Among 9 crystals that contain selenium, we search for one with a Young's modulus of 35 GPa within 1 GPa. Candidates are computed one by one using PET-OMat-S in UPET 0.3.1.

Earlier calculations give the volume per atom of each candidate, as listed below.

```
candidate           volume per atom (Å³)
Zn3Cd2Se2S3 (Cm)                   23.80
GaAgSe2 (P-4m2)                    25.78
Hg6TeSeS4 (P3m1)                   29.19
Cd6Te5Se (Cm)                      35.22
AlTlSeS (P4/mmm)                   23.38
TiWSe2 (P-3m1)                     16.89
ZnCdSeS (Pmm2)                     24.77
ZnCu2SnTeSe2S (P1)                 24.20
Zn6Te3Se2S (P3m1)                  25.99
```

Among crystals that contain selenium, a larger volume per atom has mostly gone with a lower Young's modulus in earlier results. The choice of candidates follows this trend. The first candidate, TiWSe2, gives a Young's modulus of 206 GPa. A larger volume per atom is needed, and Cd6Te5Se (35.22 Å³) is calculated next, returning 35 GPa. This crystal is the one sought, and the search ends after two runs.